A target minimum direct gap among sheets that contain selenium

This search covers 11 sheets that contain selenium. The target is a minimum direct gap of 0.421 eV, within 0.030 eV. LDA calculations in VASP are run for one candidate at a time. The table below gives the mean nearest-neighbour distance of each candidate, taken from earlier calculations.

| candidate | form | mean nearest-neighbour distance (Å) |
|---|---|---|
| Zr2PtSe6 | single layer | 2.562 |
| PbSe | parallel, Pb over Se | 2.773 |
| GeSb2Te3Se | single layer | 2.881 |
| Zr4Se3S5 | single layer | 2.560 |
| BiSbTe2Se | 2 layers | 2.991 |
| WSeS | single layer | 2.432 |
| BiSb3Se6 | single layer | 2.793 |
| TiSeS | single layer | 2.422 |
| ZrPtSeS3 | single layer | 2.421 |
| Ga2TeSe | single layer | 2.472 |
| ZrHf2Se3S3 | single layer | 2.552 |

Earlier results for sheets that contain selenium show that those with a larger mean nearest-neighbour distance mostly have a smaller minimum direct gap. This trend guides the choice of candidates. The calculation for TiSeS comes first. It yields 0.680 eV. The value is above the target. The next candidate needs a larger mean nearest-neighbour distance. ZrHf2Se3S3 has 2.552 Å and gives 0.592 eV. From a linear estimate through the last two points, the target lies at a mean nearest-neighbour distance of about 2.805 Å. BiSb3Se6, at 2.793 Å, comes closest and returns 0.873 eV. For BiSb3Se6, the result went the wrong way. The mean nearest-neighbour distance alone does not determine the outcome. To bring the value down, the next candidate needs a larger mean nearest-neighbour distance. That is BiSbTe2Se, with 2.991 Å, which gives 0.434 eV. The tolerance is met by this crystal. The search took four runs in total.